Tuning the surface energy of ZnNiTe2 (P-3m1) by thickness of a film with (10-10) faces

The question is which thickness of a film with (10-10) faces brings the surface energy of ZnNiTe2 (P-3m1) to 0.173 J/m², within 0.003 J/m². Each run uses PET-OMat-S in UPET. Runs can be made at 3.7, 7.3, 11 and 14.6 Å and at no other settings.

Starting at 7.3 Å gives 0.197 J/m². That is too high, and one run does not show which way to go. A second run at 3.7 Å gives 0.263 J/m². The change moved the result away from the target. At 14.6 Å, on the opposite side, it is 0.172 J/m². With 0.172 J/m² at 14.6 Å, the target of 0.173 J/m² is met after three runs.